For MgHgSe2 (R3m), the electron affinity depends on thickness of a film with (11-20) faces. The aim is a value of 4.236 eV, within 0.040 eV. The calculations are done with PBEsol in GPAW 26.7.0 with local orbitals. The crystal structures were relaxed beforehand with r2SCAN. The settings at which a calculation may be performed are restricted to 4.3, 6.4, 8.6 and 10.7 Å.

At 4.3 Å, the first run yields 3.826 eV. The first run used a setting at one end of the range. Its result was too low. Only settings on one side remain. The next run uses 6.4 Å. It gives 4.229 eV. The target is met within the tolerance. That ends the search after two runs.